Looking for the biaxial strain in the (0001) plane that puts the mean nearest-neighbour distance of In4Te2SeS (P3m1) at 2.704 Å to within 0.002 Å, using PBE+D3(BJ) calculations in VASP 6.6.1. The available settings are limited to -4.5, -3, -1.5 and 0 %, and the answer must be sought among these.

We started at 0 % and got 2.727 Å.

With the value too high and knowing that stretching a crystal usually moves its atoms apart, we step over to −3 %. That run gives 2.704 Å. Close enough to 2.704 Å, so we're done.